# Identification among crystals of space group Pm-3m of a crystal with a given elastic constant C11

This entry records the search for a crystal, among 10 crystals of space group Pm-3m, with an elastic constant C11 of 215.72 GPa, within 20.00 GPa. The elastic constant C11 is calculated with PET-OMat-S in UPET 0.3.1, one candidate at a time.

Previous calculations give the following values of the mean nearest-neighbour distance for the candidates.

```
candidate	mean nearest-neighbour distance (Å)
Nb4C3N	2.25
MnCd3O4	2.36
La3AlC	2.81
Sb	3.09
Sc3AlGe	2.72
ZnFe3C	2.04
Zr4C3N	2.34
Li3SbTe4	2.99
Li3TaTe4	2.98
TiTa3B4	2.29
```

For crystals of space group Pm-3m, previous results show a tendency for the elastic constant C11 to be lower where the mean nearest-neighbour distance is larger. This is used to guide the search.

The first candidate is Li3SbTe4, whose elastic constant C11 comes out as 100.03 GPa.

This lies below the target. With its smaller mean nearest-neighbour distance of 2.72 Å, Sc3AlGe is calculated next and gives 165.78 GPa.

Too low. The search turns to MnCd3O4, whose mean nearest-neighbour distance of 2.36 Å is smaller, and finds 183.87 GPa.

With the value too low, TiTa3B4 is chosen next for its smaller mean nearest-neighbour distance of 2.29 Å. The calculation returns 496.19 GPa.

The straight line defined by the last two results meets the target at a mean nearest-neighbour distance of approximately 2.35 Å. The next calculation is therefore for Zr4C3N, whose mean nearest-neighbour distance of 2.34 Å is the closest available, and it gives 459.29 GPa.

After five runs, the search is closed without a result. The rule used to select candidates, taken together with the values already computed, places the required mean nearest-neighbour distance between 2.34 Å and 2.36 Å. No untried candidate lies in this range. Of the crystals examined, MnCd3O4 came nearest, with 183.87 GPa.